Selecting among point defects in crystals that contain silicon by substitution energy

This section identifies which of 12 point defects in crystals that contain silicon reaches a substitution energy of 6.687 eV to within 0.200 eV. Each candidate is calculated in turn with PBEsol in Quantum ESPRESSO.

The following table lists the change in volume per atom of the candidates, taken from earlier calculations.

| candidate | crystal structure | defect | change in volume (%) |
|---|---|---|---|
| Li2SiO3 | Cmc2_1 | Ge-doped, cell of 36 atoms | 1.336 |
| Si3N4 | P31c | Ge-doped, cell of 28 atoms | 6.016 |
| CoNiSi4 | P4/mmm | In-doped, −1% biaxial strain in the (001) plane, cell of 24 atoms | 2.482 |
| Si3GeO8 | Cmmm | F-doped, cell of 24 atoms | 3.598 |
| HfSi2SnO8 | I-4m2 | B-doped, cell of 36 atoms | -1.263 |
| Y2Si2O7 | P2_1/m | In-doped, cell of 44 atoms | 1.925 |
| SiGe3 | P6_3mc | Ga-doped, cell of 32 atoms | -0.067 |
| NiSi3P4 | Fmm2 | Tl-doped, +0.75% biaxial strain in the (110) plane, cell of 32 atoms | 1.369 |
| TiTaSi2 | Immm | Nb-doped, cell of 32 atoms | 0.574 |
| MoSiC2 | P3m1 | Ga-doped, cell of 32 atoms | 1.148 |
| NbSiC2 | P3m1 | In-doped, cell of 36 atoms | 0.718 |
| Ca2Si | Pnma | Na-doped, cell of 24 atoms | -1.490 |

Earlier results for point defects in crystals that contain silicon link a larger change in volume per atom to a higher substitution energy in most cases, and the candidates are chosen accordingly.

As the first candidate, Ga-doped MoSiC2 has a substitution energy of 1.643 eV.

To raise the result, we select Ge-doped Si3N4, with a larger change in volume per atom of 6.016 %. Its value is 6.783 eV.

This crystal meets the target, and no further candidates are examined.